## Screening crystals that contain zirconium for a target transverse speed of sound

Among 12 crystals that contain zirconium, a crystal is sought whose transverse speed of sound equals 3.4 km/s to within 0.1 km/s. Candidates are calculated one after the other with PET-OMat-S in UPET. Prior to the search, the mean atomic mass of each candidate is known. These values are given below.

```json
[
  {"candidate": "ZrHfSi3", "structure": "Cc", "mean atomic mass (u)": 70.79},
  {"candidate": "ZrHfNi6", "structure": "P-6m2", "mean atomic mass (u)": 77.73},
  {"candidate": "Ba2Mg3Zr2Co2", "structure": "P2/m", "mean atomic mass (u)": 71.99},
  {"candidate": "SrZrZn4Sb4", "structure": "P2/m", "mean atomic mass (u)": 92.74},
  {"candidate": "Zr2TaN3", "structure": "P-3m1", "mean atomic mass (u)": 67.57},
  {"candidate": "Zr7HfC5N3", "structure": "Cm", "mean atomic mass (u)": 57.45},
  {"candidate": "ZrNb3N4", "structure": "Pmm2", "mean atomic mass (u)": 53.25},
  {"candidate": "Ca2ZrPtO6", "structure": "C2/m", "mean atomic mass (u)": 46.25},
  {"candidate": "ZrTiNiSi3", "structure": "Amm2", "mean atomic mass (u)": 47.01},
  {"candidate": "Zr5CN4", "structure": "R-3m", "mean atomic mass (u)": 52.42},
  {"candidate": "ZrSi5SnC5", "structure": "P3", "mean atomic mass (u)": 34.20},
  {"candidate": "ZrHf2TiN4", "structure": "C2/m", "mean atomic mass (u)": 69.01}
]
```

In earlier results for crystals that contain zirconium, the mean atomic mass and the transverse speed of sound mostly move in opposite directions: a higher mean atomic mass goes with a lower transverse speed of sound. This is used to select candidates.

A first calculation for Ba2Mg3Zr2Co2 yields 2.1 km/s. The result lies below the target. Moving to a lower mean atomic mass, the next candidate is Zr5CN4, at 52.42 u, and it gives 4.4 km/s. A straight line through the last two results puts the target at a mean atomic mass of about 60.93 u. Of those left, Zr7HfC5N3 comes nearest (57.45 u), and it gives 4.6 km/s. For Zr7HfC5N3, the result deviates further from the target, which the rule of thumb does not predict. Factors other than the mean atomic mass evidently contribute, and the search continues. As the value exceeds the target, the next candidate is chosen with a higher mean atomic mass. This is ZrHfSi3 (70.79 u), which yields 2.8 km/s. A straight line through the last two results puts the target at a mean atomic mass of about 66.34 u. Zr2TaN3 comes nearest among those left, at 67.57 u. It gives 3.4 km/s. The search is complete, since this crystal meets the target, 3.4 km/s.